Selecting crystals of three elements by formation energy

Goal: find, among 15 crystals of three elements, a crystal whose formation energy is within 0.1000 eV/atom of −0.9848 eV/atom. The formation energy of each candidate is calculated separately with r2SCAN in VASP.

Earlier calculations already provide the mean nearest-neighbour distance for each candidate. These values are:

<table>
<tr><th>candidate</th><th>structure</th><th>mean nearest-neighbour distance (Å)</th></tr>
<tr><td>BaPdSe3</td><td>P6_3/mmc</td><td>2.718</td></tr>
<tr><td>Hg2TeSe</td><td>P-4m2</td><td>2.740</td></tr>
<tr><td>NbSiO4</td><td>P2</td><td>1.688</td></tr>
<tr><td>Ti4VN5</td><td>Immm</td><td>2.097</td></tr>
<tr><td>CoPdSi2</td><td>P2_1</td><td>2.380</td></tr>
<tr><td>ScInN2</td><td>P-4m2</td><td>2.123</td></tr>
<tr><td>ScAgS2</td><td>I-42d</td><td>2.479</td></tr>
<tr><td>Pb10SeS9</td><td>C2/m</td><td>2.976</td></tr>
<tr><td>NbGaO4</td><td>P2/c</td><td>1.920</td></tr>
<tr><td>ZrSi3O8</td><td>Fmm2</td><td>1.638</td></tr>
<tr><td>LiBiSe3</td><td>R-3c</td><td>2.542</td></tr>
<tr><td>WMoN2</td><td>R-3m</td><td>2.170</td></tr>
<tr><td>NbWMo</td><td>Fmm2</td><td>2.730</td></tr>
<tr><td>ZrHf3O8</td><td>Immm</td><td>2.081</td></tr>
<tr><td>MgGeO3</td><td>Pnma</td><td>1.920</td></tr>
</table>

Earlier results show a trend for crystals of three elements. Those whose mean nearest-neighbour distance is larger mostly have a higher formation energy, and this guides the selection.

We start with NbWMo: −0.0668 eV/atom. Above target, so the search moves to CoPdSi2, with a smaller mean nearest-neighbour distance (2.380 Å), and obtains −0.3170 eV/atom. To bring the value down, WMoN2 is chosen for its smaller mean nearest-neighbour distance of 2.170 Å. It yields 0.0368 eV/atom. Contrary to the rule of thumb, WMoN2 lies further from the target than the previous candidate. The mean nearest-neighbour distance evidently does not decide the outcome alone, and the search goes on. To bring the value down, NbGaO4 is chosen for its smaller mean nearest-neighbour distance of 1.920 Å. It yields −2.6139 eV/atom. A straight line through the last two results puts the target at a mean nearest-neighbour distance of about 2.074 Å. Of the remaining crystals, ZrHf3O8 comes nearest (2.081 Å) and gives −3.8536 eV/atom. For ZrHf3O8, the rule of thumb fails: the result moved away from the target. The mean nearest-neighbour distance alone does not settle the matter, so the search goes on. To bring the value up, ScInN2 is chosen for its larger mean nearest-neighbour distance of 2.123 Å. It yields −0.9900 eV/atom. With this result the crystal in question is found, after six runs.